The task is to identify, among 14 crystals of space group Imm2, a crystal whose minimum direct gap equals 4.09 eV within 0.10 eV. Calculations are performed with LDA in GPAW for one candidate at a time. The structures used here were not relaxed in the present calculations but had previously been relaxed with PBEsol.

For every candidate the mean atomic mass is known in advance, and it is given in the table below.

```
candidate   mean atomic mass (u)
Al2GaSb3                    81.5
Al5As2P3                    37.8
AlGa2As3                    65.2
SiGeO4                      27.5
K4HfCO6                     36.9
ZrTiSnPbO6                  56.1
YScAl2O6                    28.4
AlGa2Sb3                    88.6
YScAlN3                     33.8
BaHfAl2O6                   46.6
AlGa2P3                     43.2
Al3BiAs2                    73.3
Zn2CdSeS2                   64.4
CaHfAl2O6                   36.9
```

Earlier results for crystals of space group Imm2 show that those with a higher mean atomic mass mostly have a smaller minimum direct gap, and this guides the choice of the next candidate.

The search starts with Zn2CdSeS2, whose minimum direct gap is calculated to be 1.04 eV.

Since the result lies below the target, we turn to a crystal with a lower mean atomic mass, namely YScAl2O6 at 28.4 u. It gives 3.77 eV.

This is too low, so the next candidate should have a lower mean atomic mass. We choose SiGeO4, whose mean atomic mass is 27.5 u, and obtain 4.06 eV.

This lies within the tolerance around the target of 4.09 eV, so this crystal is the one sought, found after three runs.